The question is which of 10 crystals with the cubic perovskite structure that contain oxygen has a density of 6.0 g/cm³, within 0.1 g/cm³. The density is calculated for one candidate at a time with PET-OMat-S+D3(BJ) in UPET 0.3.1.

The table below gives the known mean atomic mass of every candidate.

```
candidate  mean atomic mass (u)
KNbO3                      36.0
CaTiO3                     27.2
CaHfO3                     53.3
PbTiO3                     60.6
BaTiO3                     46.6
BaZrO3                     55.3
SrTiO3                     36.7
SrSnO3                     50.9
AlBiO3                     56.8
SrZrO3                     45.4
```

Earlier results for crystals with the cubic perovskite structure that contain oxygen show that those with a higher mean atomic mass mostly have a higher density. This was used to guide the choice of candidates.

BaZrO3 is calculated first, and its density comes out as 6.2 g/cm³.

Since the value is too high, a lower mean atomic mass is looked for. CaHfO3 (53.3 u) is chosen and gives 6.5 g/cm³.

Against the rule of thumb, CaHfO3 led further from the target, which shows that more than the mean atomic mass matters. The search is continued nonetheless. Since the value is too high, a lower mean atomic mass is looked for. SrSnO3 (50.9 u) is chosen and gives 6.2 g/cm³.

Following a straight line through the last two results, a mean atomic mass of about 49.3 u should fit. BaTiO3, with 46.6 u, is the nearest remaining and gives 6.0 g/cm³.

This crystal matches the target of 6.0 g/cm³ within the tolerance and is taken as the result of the search.